We sought the thickness of a film with (010) faces at which NiCu5 (C2/m) had a mean nearest-neighbour distance of 2.5271 Å, within 0.0007 Å, and answered the question with EAM in LAMMPS 22 Jul 2025. Only the settings 3.8, 7.5, 11.3 and 15.1 Å were open to calculation.

A first run was made at 3.8 Å. It gave 2.5166 Å. A value that was too low came from the first run, which had used the outermost setting. This left settings on a single side, and the run with 7.5 Å that came next gave 2.5195 Å. The value had moved the right way but not far enough. The next run was made further along, at 11.3 Å, and gave 2.5269 Å. This lay within the tolerance of the target, and the search ended there after three runs.